**Al2In2SbP3 (Amm2): share of P replaced by As required for a given bulk modulus**

For Al2In2SbP3 (Amm2), which share of P replaced by As gives a bulk modulus of 60.5 GPa within 0.4 GPa? Calculations with PBEsol in VASP decide. Given: calculations can be carried out at 0, 33.3, 66.7 and 100 % and at no intermediate or further setting.

The first run is at 0 % and gives 66.5 GPa. Since the first run already sat at an end of the range and came out too high, every remaining candidate lies on one side of it. Next: 66.7 %. Result: 60.8 GPa. The result lies within the tolerance around the target 60.5 GPa. The search stops after two runs.